Runs with HSE06@PBE in GPAW 26.7.0 are used to find the biaxial strain in the (11-20) plane that brings the minimum direct gap of AlGaInP3 (P3m1) to 1.91 eV, within 0.02 eV. The structures were relaxed beforehand with PBEsol. The choice is limited to 0, +0.75, +1.5 and +2.25 %, since runs are possible only there.

The first result, at +2.25 %, is 1.72 eV. Too low at the end of the range: the first run leaves only one side to search. Running +0.75 % next gives 1.94 eV.

The runs at +0.75 % and +2.25 % lie on either side of the target. At +1.5 %, between them, the value is 1.86 eV. No setting meets the target of 1.91 eV. It lies between the results for +0.75 % and +1.5 %, and the closer of these is +0.75 % with 1.94 eV. Linear interpolation places the target near +1.03 %.